**Screening crystals of space group Pm for a chosen density**

I look among 12 crystals of space group Pm for one with a density of 5.008 g/cm³, to within 0.200 g/cm³. Each candidate is calculated in turn with PET-OMat-S in UPET. The mean atomic mass is already known for every candidate:

\begin{tabular}{lr}
\hline
candidate & mean atomic mass (u) \\
\hline
AlGa2BN4 & 29.2 \\
TaNbIr4Mo2Si4 & 112.2 \\
Ti2NiIrSi4 & 57.4 \\
In2Ag3Au & 125.0 \\
AlNi2Cu3 & 55.8 \\
Ga3As3N8 & 39.0 \\
MnAl5Co2NiPt & 56.1 \\
AlGaBN3 & 24.9 \\
TaNbVCN2 & 60.8 \\
Ni3RuSi3Ge & 54.3 \\
Al5GaSb3As2P & 62.6 \\
GaIn7Sb2As6 & 97.9 \\
\hline
\end{tabular}

Among crystals of space group Pm, a higher mean atomic mass has mostly gone with a higher density in earlier results, so I let the mean atomic mass guide my choice.

The first crystal I calculate is TaNbVCN2, with a density of 9.114 g/cm³. The result is too high. Next is AlGaBN3, with a mean atomic mass of 24.9 u, which is lower. It gives 4.456 g/cm³. A straight line through the last two results puts the target at a mean atomic mass of about 29.2 u. Of the candidates left, AlGa2BN4 is nearest (29.2 u), and it gives 4.904 g/cm³. That is the one. I stop here.